Sought is the pressure at which Mg2Ge (antifluorite) has a transverse speed of sound of 3.818 km/s (within 0.007 km/s). Calculations with PBEsol in VASP are used for this. Only the settings 0, 1.5, 3 and 4.5 GPa can be used for the runs.

The search is started at 4.5 GPa, where 3.853 km/s results. Too high a value was returned by the first run, made at an extreme setting. This left settings on a single side, of which 1.5 GPa was taken next. It gave 3.767 km/s. About 3.3 GPa is obtained as a linear estimate from the last two runs. 3 GPa is the nearest setting available, and 3.818 km/s is found there. The search ends at 3 GPa, where 3.818 km/s is obtained, after three runs.